Problem: at which biaxial strain in the (0001) plane does the volume per atom of ZrCo6Si2Ge4 (P-6m2) reach 12.785 Å³, to within 0.040 Å³? We answer this with r2SCAN calculations in VASP 6.6.1. Keep in mind that calculations are available only at 0, +1, +2 and +3 %, so the answer has to be one of these settings.

At +1 %, the first calculation yields 12.705 Å³. So far the result is too low. Recall that stretching a crystal usually gives it more volume. Following that, we try +3 % next and obtain 13.079 Å³.

The target lies between the results at +1 % and +3 %, so we try +2 %, which lies between them. It gives 12.891 Å³. There is no setting that works. The target of 12.785 Å³ falls between the results of the neighbouring settings +1 % and +2 %, and neither result is close enough. We take +1 %, the closer of the two, which gives 12.705 Å³. Connecting the two results with a straight line, the target is reached at about +1.4 %.